Sought: a crystal among 12 crystals of space group Pm with a volume per atom of 11.7 Å³, to within 0.7 Å³. Calculations use PET-MAD-S 1.6 in UPET 0.3.1, one candidate after another.

The table gives the mean atomic mass, already known, for every candidate.

```json
[
  {"candidate": "Ga3InSb4", "mean atomic mass (u)": 101},
  {"candidate": "Si11Ge5", "mean atomic mass (u)": 42},
  {"candidate": "Zr2TiPtSi4", "mean atomic mass (u)": 67},
  {"candidate": "Pt4Si3Ge", "mean atomic mass (u)": 117},
  {"candidate": "ZrCrO5", "mean atomic mass (u)": 32},
  {"candidate": "AlGaIn6N8", "mean atomic mass (u)": 56},
  {"candidate": "AlGa7As5P3", "mean atomic mass (u)": 61},
  {"candidate": "Si2Sn3C3", "mean atomic mass (u)": 56},
  {"candidate": "Al4Ga4SbAs7", "mean atomic mass (u)": 65},
  {"candidate": "Sb4Te4SeS", "mean atomic mass (u)": 111},
  {"candidate": "Ga2Tl2SeS3", "mean atomic mass (u)": 90},
  {"candidate": "HfSi3GeSnN8", "mean atomic mass (u)": 40}
]
```

For crystals of space group Pm, earlier results show that the volume per atom is mostly larger when the mean atomic mass is higher, so the next candidate is chosen with that in mind.

1. The first candidate is AlGa7As5P3, and its volume per atom comes out as 21.8 Å³.
2. The result is too high. Next is ZrCrO5, whose mean atomic mass is lower at 32 u, and it gives 12.2 Å³.

This crystal is the one that was looked for, so the search ends here.